Screen of crystals that contain germanium by volume per atom

Using MACE-MPA-0 in MACE, the volume per atom is calculated candidate by candidate until one of the 13 crystals that contain germanium comes within 0.80 Å³ of 12.57 Å³. Known values of mean atomic mass for all candidates are listed here.

```
candidate            mean atomic mass (u)
Hf3GeO8 (Cmcm)                      61.34
Co2PdPtGe4 (Pm)                     88.74
PtIrSiGe (Pmc2_1)                  122.00
Ti2W2SiGe (P4mm)                    94.02
MgGeSbAs (P1)                       73.40
GeBiSbTe4 (C2/m)                   130.54
Zr3GeO8 (Amm2)                      39.52
GeO2 (fluorite)                     34.88
ZrSi2GeO8 (I-42m)                   29.00
Si4Ge2Pb3C5 (Cm)                    67.09
HfCo6Si2Ge4 (P-6m2)                 67.60
Si3GeO8 (P4/mmm)                    23.74
ZrTa2GeO8 (P-4m2)                   54.48
```

Among crystals that contain germanium, a higher mean atomic mass has mostly gone with a larger volume per atom in earlier results, and the search uses this as a guide.

A first calculation for MgGeSbAs yields a volume per atom of 28.79 Å³. The result exceeds the target. Moving to a lower mean atomic mass, the next candidate is Si3GeO8 (23.74 u), which gives 8.27 Å³. The last two results, joined by a straight line, point to a mean atomic mass near 34.15 u. Next is GeO2, whose mean atomic mass of 34.88 u is the closest remaining. The result is 9.33 Å³. Following a straight line through the previous two results, a mean atomic mass of about 68.93 u should hit the target. The candidate nearest to that is HfCo6Si2Ge4 (67.60 u), giving 12.90 Å³. With this result, the search has found its crystal.